At which biaxial strain in the (001) plane does the volume per atom of MgO (rock salt) reach 9.43 Å³, within 0.02 Å³? PBEsol calculations in VASP 6.6.1 are used to find out. Runs are available only at 0, +0.8, +1.6 and +2.4 %.

The first run, at 0 %, gives 9.33 Å³.

The current value is too low, and stretching a crystal usually gives it more volume. This points to +0.8 % as the next setting. It gives 9.43 Å³. This is within the tolerance, and the search ends.